To find a crystal with a minimum direct gap of 5.11 eV (within 0.10 eV) among 8 crystals that contain selenium, I ran MVS calculations in VASP, one candidate after another. Bear in mind that the structures were relaxed with a different method, r2SCAN+D3(BJ), before these runs. The mean atomic mass of every candidate is already known and is listed below.

| candidate | structure | mean atomic mass (u) |
|---|---|---|
| Se2C | Pnma | 56.65 |
| BeSe | P-3m1 | 43.99 |
| BeSe | NiAs type | 43.99 |
| Ga4Te3Se | Pm | 92.58 |
| BeSe | wurtzite | 43.99 |
| Bi2SeO5 | Aem2 | 72.12 |
| GaInSeS2 | Cmc2_1 | 65.53 |
| BeSe | zinc blende | 43.99 |

Earlier results for crystals that contain selenium show that those with a higher mean atomic mass mostly have a smaller minimum direct gap, and I used that to guide the choice. GaInSeS2 was calculated first and gave a minimum direct gap of 2.81 eV. The value falls short, which calls for a lower mean atomic mass. BeSe (P-3m1), with 43.99 u, gave 5.18 eV. This crystal fits the target, so no further candidates needed checking.